Calculations with VASP 6.6.1, using PBE, are performed candidate by candidate in order to find which of 12 crystals of space group R-3m has a density of 6.09 g/cm³, within 0.20 g/cm³. The following table lists the known mean atomic mass of all candidates.

<table>
<tr><th>candidate</th><th>mean atomic mass (u)</th></tr>
<tr><td>Zr2FeCo3</td><td>69</td></tr>
<tr><td>Sc4In3N7</td><td>44</td></tr>
<tr><td>In2Fe3</td><td>79</td></tr>
<tr><td>NaTiS2</td><td>34</td></tr>
<tr><td>CaZnI2F2</td><td>66</td></tr>
<tr><td>Hf2PN</td><td>100</td></tr>
<tr><td>Si5CN8</td><td>19</td></tr>
<tr><td>Y2Sc5N7</td><td>36</td></tr>
<tr><td>Co3BiO8</td><td>43</td></tr>
<tr><td>TiPbN2</td><td>71</td></tr>
<tr><td>HgPbSe2</td><td>141</td></tr>
<tr><td>ZrHf2Ti2N5</td><td>61</td></tr>
</table>

For crystals of space group R-3m, previous results indicate that the density tends to be higher when the mean atomic mass is higher. This tendency informs which candidate is tried.

Starting with HgPbSe2, one obtains a density of 8.66 g/cm³.

As the result exceeds the target, the next candidate should have a lower mean atomic mass. Hf2PN, with 100 u, yields 11.35 g/cm³.

The result for Hf2PN has moved away from the target, contrary to the rule of thumb, so the mean atomic mass is evidently not all that matters. The search continues nonetheless. To lower the result, a candidate with a lower mean atomic mass is needed, and Y2Sc5N7 (36 u) is calculated next, giving 4.78 g/cm³.

Of the candidates not yet calculated, Sc4In3N7, with a mean atomic mass of 44 u, lies nearest to the linear estimate of 49 u. It gives 6.06 g/cm³.

This crystal therefore meets the requirement, and the search is complete.